The target was a minimum direct gap of 1.01 eV, within 0.10 eV, among 15 crystals that contain arsenic. Calculations used HSE06@PBE in GPAW 26.7.0, one candidate at a time. All structures were taken from prior relaxations with PBEsol. The table below gives the known mean atomic mass of every candidate.

<table>
<tr><th>candidate</th><th>structure</th><th>mean atomic mass (u)</th></tr>
<tr><td>MgAs2O6</td><td>P4_2/mnm</td><td>30.02</td></tr>
<tr><td>SrZn2AsP</td><td>P3m1</td><td>64.86</td></tr>
<tr><td>BaAlAsO3F2</td><td>P-62c</td><td>40.65</td></tr>
<tr><td>Ag3AsO3</td><td>R3c</td><td>63.79</td></tr>
<tr><td>AlB2AsP2</td><td>Imm2</td><td>30.91</td></tr>
<tr><td>CaCd2As2</td><td>P-3m1</td><td>82.95</td></tr>
<tr><td>Al4AsP3</td><td>Amm2</td><td>34.47</td></tr>
<tr><td>Al5InAs6</td><td>Cm</td><td>58.27</td></tr>
<tr><td>Ca2AsCl</td><td>P3m1</td><td>47.63</td></tr>
<tr><td>NaAsTeSe</td><td>R3m</td><td>76.12</td></tr>
<tr><td>KAsO2</td><td>R-3m</td><td>36.50</td></tr>
<tr><td>AlGaSbAs</td><td>P3m1</td><td>73.35</td></tr>
<tr><td>Ga7As3P4</td><td>R3</td><td>59.77</td></tr>
<tr><td>Al4Sb3As</td><td>P3m1</td><td>68.52</td></tr>
<tr><td>Al5GaAs6</td><td>Cm</td><td>54.51</td></tr>
</table>

The choice of candidates followed a trend seen in earlier results for crystals that contain arsenic: where the mean atomic mass was higher, the minimum direct gap was mostly smaller. For Ag3AsO3, the first candidate, the result was 3.27 eV. Too high. A higher mean atomic mass was sought, and CaCd2As2, at 82.95 u, gave 1.00 eV. With this result inside the tolerance, the crystal was identified and no further candidates were examined. The search used two runs.